Among 10 crystals of two elements, one with a density of 2.5 g/cm³, to within 0.2 g/cm³, is sought. Each candidate is calculated in turn with LDA in VASP. Known values of the mean atomic mass for all candidates are given below.

```json
[
  {"candidate": "Si3Ge5", "structure": "P-43m", "mean atomic mass (u)": 56},
  {"candidate": "Al5Co2", "structure": "C2/m", "mean atomic mass (u)": 36},
  {"candidate": "Na3Sb", "structure": "Fm-3m", "mean atomic mass (u)": 48},
  {"candidate": "Cu2Ge", "structure": "P4/nmm", "mean atomic mass (u)": 67},
  {"candidate": "LiMg3", "structure": "Fm-3m", "mean atomic mass (u)": 20},
  {"candidate": "CdO", "structure": "P6_3/mmc", "mean atomic mass (u)": 64},
  {"candidate": "Ge3Pb", "structure": "P3m1", "mean atomic mass (u)": 106},
  {"candidate": "Si11C", "structure": "R3", "mean atomic mass (u)": 27},
  {"candidate": "K2Se", "structure": "P6_3/mmc", "mean atomic mass (u)": 52},
  {"candidate": "TiSe", "structure": "NiAs type", "mean atomic mass (u)": 63}
]
```

Earlier data on crystals of two elements show that the density is mostly higher where the mean atomic mass is higher. This holds for crystals of two elements and directs the search.

First, Al5Co2 is calculated: 4.5 g/cm³.

The result exceeds the target. LiMg3, whose mean atomic mass is lower at 20 u, follows and gives 1.6 g/cm³.

Linear estimation places the target at a mean atomic mass near 25 u. Among the candidates left, Si11C lies nearest, at 27 u, and its result is 2.5 g/cm³.

The crystal matches the target of 2.5 g/cm³. The search ends after three runs.